For GaInAsP (P-4m2), the biaxial strain in the (001) plane is sought at which the density equals 4.94 g/cm³, within 0.01 g/cm³. Calculations with GFN1-xTB, carried out in tblite, provide the answer. Only the settings -0.75, 0, +0.75 and +1.5 % are accessible to calculation.

A first calculation at 0 % yields 4.92 g/cm³. The value obtained so far is too low. Since stretching a crystal usually lowers its density, the next run is made at −0.75 %, which gives 4.95 g/cm³. This value lies within the tolerance, so no further runs are needed. Interpolated between the runs, the exact target of 4.94 g/cm³ lies at approximately −0.500 %.